We want the pressure that brings the density of NbN (rock salt) to 8.04 g/cm³, with a tolerance of 0.01 g/cm³. To find it, we run calculations with PBE in VASP at several settings. Keep in mind that results can be obtained for 0, 1.5, 3 and 4.5 GPa only, so those are the settings we can check.

At 1.5 GPa, the first calculation gives 8.08 g/cm³. The value so far is too high. Since pressure raises the density, the next setting should be 0 GPa. It gives 8.04 g/cm³. We are within the tolerance now, and the search stops.